For CdS (wurtzite) I look for the pressure that brings the lattice parameter c to 6.6979 Å, give or take 0.0070 Å, using Stillinger-Weber in LAMMPS 22 Jul 2025. Runs are possible at 0, 1, 2 and 4 GPa only, so I have to work with those points.

First run at 2 GPa: 6.6676 Å. The value so far is too low. Since pressure usually shortens the lattice parameters, I moved to 1 GPa, which gives 6.7017 Å. This is close enough to 6.6979 Å, and the search ends. By interpolation between runs, I put the exact crossing of 6.6979 Å at about 1.11 GPa.